Which of 15 crystals of three elements has a band gap of 1.701 eV, within 0.200 eV? The band gap is calculated with r2SCAN in GPAW 26.7.0, one candidate at a time.

The table lists the known mean atomic mass of each candidate.

```
candidate	structure	mean atomic mass (u)
Au3AsSe3	R3c	129
BeSiAs2	I-42d	47
Bi5Sb3Te12	Pm	147
LuYTl6	P4/mmm	186
Sc4Mn7Al	P-3m1	49
AlNO4	P3_121	17
ZnCd3Se4	P2_1	90
K2WO4	C2/m	47
YAlN2	P4/nmm	36
MgGaIn2	I-4m2	81
Li7NbAs4	C2/c	37
NiPtRu2	P3m1	114
K5NaSe3	P-62m	51
ZnCdSe2	P3m1	84
Fe6CoPt	P4/mmm	74
```

Earlier results for crystals of three elements show that a higher mean atomic mass mostly goes with a smaller band gap. This guides the choice.

For ZnCd3Se4, the first candidate, the band gap comes out as 1.204 eV. Too low, so the search moves to a lower mean atomic mass and takes MgGaIn2 (81 u), which yields 0.000 eV. The result for MgGaIn2 moved away from the target, against the rule of thumb, so the mean atomic mass is not all that counts. The search goes on. Since the result lies below the target, Li7NbAs4 comes next, with a lower mean atomic mass of 37 u. Its value is 1.649 eV. The search ends here. This crystal meets the target of 1.701 eV.